We want to find the share of In replaced by Al at which InSe (R3m) has a lattice parameter a of 4.025 Å, to within 0.004 Å, using r2SCAN+D3(BJ) in the unnamed plane-wave code. The calculations can only be carried out at 0, 7.14, 12.5 and 25 %, so the answer has to come from among these settings.

Starting from 12.5 %, the result is 3.985 Å. This is too low, and a single run does not tell us which way to go, so a second run is made at 7.14 %. It gives 4.001 Å. The direction is right but the step was too small. Going further to 0 % gives 4.023 Å. With that, the result sits within the tolerance of the target, and the search closes after three runs.

Here is the full list of runs from this page, kept in the order we ran them.

```
share replaced (%)  a (Å)
12.5                3.985
7.14                4.001
0                   4.023
```